Target: a shear modulus of 61 GPa, within 1 GPa, among 15 crystals of space group Pmm2. Calculations run one candidate at a time, with EAM in LAMMPS 22 Jul 2025. From earlier calculations, mean nearest-neighbour distance for each candidate is as follows.

| candidate | mean nearest-neighbour distance (Å) |
|---|---|
| Fe2NiPd | 2.559 |
| Fe2Ni4PdPt | 2.506 |
| ZrPd6Mo | 2.785 |
| Fe3CoNi5Pd3 | 2.548 |
| Co4Ni2Cu5Pt | 2.499 |
| FeCoPd | 2.554 |
| FeCoNiCu | 2.501 |
| CoNi2Cu | 2.488 |
| FeCo2Pd | 2.548 |
| Fe2Co3Ni2Pd | 2.510 |
| FeCo2Ni4Au | 2.512 |
| Fe3CoNi7Pd | 2.502 |
| ZrCu6W | 2.539 |
| Fe2Ni3Pt3 | 2.502 |
| Ni2AgAu | 2.680 |

Earlier results for crystals of space group Pmm2 show that those with a larger mean nearest-neighbour distance mostly have a lower shear modulus. This guides the choice.

First candidate: Fe2Co3Ni2Pd, with a shear modulus of 51 GPa. To raise the result, the next crystal has a smaller mean nearest-neighbour distance: CoNi2Cu, at 2.488 Å. Its calculation gives 76 GPa. Following a straight line through the last two results, a mean nearest-neighbour distance of about 2.501 Å should fit. FeCoNiCu, with 2.501 Å, is the nearest remaining and gives 55 GPa. Since the value is too low, Co4Ni2Cu5Pt is tried next for its smaller mean nearest-neighbour distance of 2.499 Å. It gives 60 GPa. Found after four runs: this crystal is within the tolerance of the target value.